The aim is to find which of 11 single layers has an ionisation energy of 4.38 eV, to within 0.10 eV. The ionisation energy is calculated for one candidate at a time with HSE06@PBE in GPAW. The crystal structures were relaxed beforehand with r2SCAN, a different method from the one used for the values here. Earlier calculations give the following values of band gap for the candidates.

| candidate | band gap (eV) |
|---|---|
| CdGeBr6 | 2.62 |
| Ga3TeSeS | 2.51 |
| ZrHfS4 | 2.20 |
| ZnGeBr6 | 2.63 |
| ZrBr2 | 1.14 |
| BiOF | 5.18 |
| HgGeBr6 | 2.49 |
| InI3 | 2.71 |
| Bi | 1.03 |
| Zr2SeS3 | 1.85 |
| Hf3TeSeS4 | 1.65 |

In earlier work on single layers, those with a larger band gap were mostly found to have a higher ionisation energy. Candidates are picked with this in mind.

ZrHfS4 is taken first, and its ionisation energy is 7.00 eV. The result lies above the target. The next choice, Bi, has a smaller band gap of 1.03 eV and gives 4.41 eV. The result is within tolerance of the target, which identifies this as the crystal sought.